To find which of 13 crystals of three elements reaches a Debye temperature of 257.5 K within 20.0 K, the candidates are calculated one by one with PET-OMAD-S in UPET.

For each candidate, the volume per atom is already known from earlier calculations and is given in the following table.

```
candidate                  volume per atom (Å³)
HgZnTe2 (P6_3mc)                         31.226
Li4HCl3 (Pm-3m)                          15.027
Ga5Bi3P2 (Imm2)                          26.284
SrAuGe3 (I4mm)                           21.223
ZrTiN2 (R-3m)                            10.539
GeSeS (Pc)                               25.072
Cs3KH4 (Pm-3m)                           28.763
ScTaO4 (C2/c)                            10.880
CdSnAs2 (I-42d)                          27.999
CsCaH3 (cubic perovskite)                18.702
La2CdGe (Amm2)                           28.278
ScGaN2 (R-3m)                            10.279
Al5Sb3As2 (Imm2)                         26.464
```

Earlier results for crystals of three elements show that those with a larger volume per atom mostly have a lower Debye temperature. This guides the choice among the candidates.

For ZrTiN2, the first candidate, the Debye temperature comes out as 684.9 K.

Too high a result points to a larger volume per atom, and La2CdGe, at 28.278 Å³, is calculated next, yielding 172.4 K.

According to a linear estimate from the last two results, the target lies at a volume per atom of about 25.332 Å³. Among those left, GeSeS is nearest (25.072 Å³) and gives 198.3 K.

The last two results, joined by a straight line, point to a volume per atom of about 17.744 Å³. With 18.702 Å³, CsCaH3 comes closest of the remaining candidates. Its result is 327.5 K.

Linear estimation from the last two results gives a volume per atom of about 22.153 Å³. Of the remaining crystals, SrAuGe3, at 21.223 Å³, lies nearest, and it yields 208.5 K.

Taken together, the five runs narrow the expected volume per atom of the wanted crystal to the range between 18.702 Å³ and 21.223 Å³, with 257.5 K as the aim. None of the candidates not yet tried lies in that range, so the search stops here. The closest value obtained was 208.5 K, for SrAuGe3.